This report tracks a search for the biaxial strain in the (11-20) plane that brings the mean nearest-neighbour distance of GaAlSb2 (P3m1) to 2.6936 Å within 0.0010 Å, using MACE-MPA-0 in MACE. Only the settings -1, 0, +1 and +2 % are available for runs.

The first run, at 0 %, gives 2.6856 Å. The value so far is too low. Since stretching a crystal usually moves its atoms apart, the next run used +1 %, which gave 2.6930 Å. The run at +1 % gives 2.6930 Å, which meets the target. The search ends after two runs.